We want to find the biaxial strain in the (100) plane at which In6Sb3As2P (Cm) has a volume per atom of 27.084 Å³, to within 0.040 Å³. The calculations use MACE-MPA-0 in MACE. Only the settings -1, -0.5, 0, +0.5 and +1 % can actually be computed here.

The first run, at 0 %, gives 26.863 Å³.

The current value is too low. From physics, stretching a crystal usually gives it more volume, so the search moves on to +0.5 %. The result is 27.056 Å³. That is within the tolerance, so the search ends here after two runs.